Searching among crystals that contain tantalum for a given maximum zone-centre phonon frequency without LO shift

We now seek, among 10 crystals that contain tantalum, a crystal with a maximum zone-centre phonon frequency without LO shift of 447.9 cm⁻¹, allowing 20.0 cm⁻¹. The maximum zone-centre phonon frequency without LO shift is obtained with r2SCAN in VASP for one candidate after another.

Previous calculations provide the mean nearest-neighbour distance for all candidates. They are shown in the table that follows.

| candidate | mean nearest-neighbour distance (Å) |
|---|---|
| Ba2TaGaO6 (Fm-3m) | 2.18 |
| TaSi2 (Fddd) | 2.53 |
| TaCd2SbAs4 (Pmm2) | 2.56 |
| TaWGe2 (P4/mmm) | 2.59 |
| TaCdSe2 (P-6m2) | 2.68 |
| TaNb3Sb4 (Pmm2) | 2.79 |
| TaNbN (P4/nmm) | 2.24 |
| TaAl (P4/mmm) | 2.82 |
| TaAl (WC type) | 2.86 |
| Ba2TaRuO6 (Fm-3m) | 2.18 |

Among crystals that contain tantalum, a larger mean nearest-neighbour distance has mostly gone together with a lower maximum zone-centre phonon frequency without LO shift in earlier results, and the search makes use of this.

1. Starting with TaNb3Sb4, we find a maximum zone-centre phonon frequency without LO shift of 233.0 cm⁻¹.
2. To bring the value up, we move to a smaller mean nearest-neighbour distance and take TaSi2, at 2.53 Å. The calculation gives 438.6 cm⁻¹.

Since the result is within the tolerance, the search has found its crystal.